### Crystals that contain lead: selection by minimum direct gap

Which of 15 crystals that contain lead has a minimum direct gap of 1.15 eV, within 0.10 eV? To answer this, the minimum direct gap is calculated for one candidate at a time with LDA in VASP. The calculations start from structures previously relaxed with r2SCAN.

Known values of the mean atomic mass for all candidates appear in the table below.

```
candidate    structure  mean atomic mass (u)
HgPb3Se4          R-3m                142.26
Pb2SeS            R-3m                131.36
ZrSnPb2O6       P4/mmm                 72.03
MgTi2PbO6         Pmm2                 42.32
SiPb2Se4        P2_1/c                108.34
Zn2PbTe2Se          Cm                112.02
Cd2PbS3          P-3m1                 88.03
PbCl2             Pnma                 92.70
ZnPbSeS         P6_3mc                 95.90
Tl2SnPbF6       P4/mmm                 84.87
BaPb3O4           I4mm                102.87
BaTi2PbO6         Pmm2                 53.63
HfTiPb2O6       P4/mmm                 73.68
SnPb3Te2Se2       C2/m                144.18
Si7PbC8             Pm                 31.24
```

Guided by earlier results for crystals that contain lead, in which a higher mean atomic mass mostly came with a smaller minimum direct gap, the search picks its candidates accordingly. The search starts with SnPb3Te2Se2, whose minimum direct gap is found to be 0.25 eV. Too low a result leads to Zn2PbTe2Se, a candidate with a lower mean atomic mass (112.02 u). The calculation gives 0.78 eV. A straight line through the last two results places the target at a mean atomic mass of about 89.57 u. Of the remaining candidates, Cd2PbS3 comes closest (88.03 u), and it gives 1.12 eV. That crystal meets the target of 1.15 eV, and the search stops here.